Objective: a formation energy of −0.736 eV/atom ± 0.040 eV/atom among 12 crystals of space group P-6m2. Method: PBEsol in Quantum ESPRESSO, one candidate per run.

Table of mean nearest-neighbour distances for all candidates, taken from earlier calculations:

\begin{tabular}{lr}
\hline
candidate & mean nearest-neighbour distance (Å) \\
\hline
Mn2InSb & 2.6514 \\
HfMo2N3 & 2.1881 \\
SrTaSe2 & 2.7113 \\
Cd2AsBr & 2.8386 \\
CaNi4Si2Pb & 2.4474 \\
ScTi7 & 2.8602 \\
CoCuPt2 & 2.6119 \\
Ti2Ta3N5 & 2.1723 \\
TaW2C3 & 2.1936 \\
Ge3Sn & 2.4962 \\
Co3Pt2Re3 & 2.5794 \\
Ti4AlPbC2 & 2.3159 \\
\hline
\end{tabular}

Earlier results for crystals of space group P-6m2 show that those with a larger mean nearest-neighbour distance mostly have a higher formation energy. This guides the choice of candidates.

1. First candidate: CoCuPt2. Calculated formation energy: −0.071 eV/atom.
2. This is too high, so a crystal with a smaller mean nearest-neighbour distance is next: Ti4AlPbC2, with 2.3159 Å. It gives −0.713 eV/atom.

That matches the target of −0.736 eV/atom, so this crystal is the one sought. The search is complete after two runs.